We searched for the thickness of a hydrogen-capped film with (110) faces at which the minimum direct gap of SnC (zinc blende) equals 1.85 eV to within 0.08 eV. All runs used PBE+D3 as implemented in VASP. Structural relaxation was carried out earlier with a separate method, PBEsol. Calculations are available only at 3.6, 5.3, 7.1 and 8.9 Å.

We started at 3.6 Å and obtained 3.36 eV.
Starting at the limit of the range, the first run gave too high a value. The remaining settings all lie on one side of it. Of these, 7.1 Å comes next. Its run gives 2.19 eV.
The last step went the right way but not far enough, so the next run was at 8.9 Å, further on. It gave 1.85 eV.
This meets the tolerance. In total, the search required three runs.